We search among 13 crystals of three elements for one with a minimum direct gap of 1.41 eV within 0.07 eV, computing one candidate after the other with WC in GPAW.

From earlier calculations we already know the mean nearest-neighbour distance of every candidate. The table collects these values.

| candidate | structure | mean nearest-neighbour distance (Å) |
|---|---|---|
| Ga3AsP2 | P3m1 | 2.3867 |
| CaCo2Se4 | spinel | 2.4573 |
| PbZrO3 | cubic perovskite | 2.2377 |
| CsSnI3 | cubic perovskite | 3.3398 |
| YGa2N3 | P-3m1 | 2.2057 |
| Si5GeC6 | P31m | 1.8940 |
| CdPbSe2 | P-4m2 | 2.7209 |
| Zn2SeS | P-4m2 | 2.3585 |
| Al2SbAs | P-4m2 | 2.5321 |
| ScTaO4 | Cmmm | 1.9975 |
| CdPbSe2 | Pmn2_1 | 2.8155 |
| Si5SnC6 | P31m | 1.9075 |
| Al2InSb3 | P3m1 | 2.6810 |

We let earlier results guide the choice: for crystals of three elements, the minimum direct gap is mostly smaller where the mean nearest-neighbour distance is larger.

The search begins with CdPbSe2 (P-4m2) and obtains 1.01 eV. Since the value is too low, we choose Al2SbAs, with a smaller mean nearest-neighbour distance of 2.5321 Å, and obtain 0.64 eV. This result for Al2SbAs departs from the target despite its mean nearest-neighbour distance, so the rule of thumb has limits. The search goes on. We need a smaller mean nearest-neighbour distance and take YGa2N3, with 2.2057 Å. It returns 1.41 eV. That matches the target 1.41 eV within the tolerance, and the search stops at this crystal after three runs.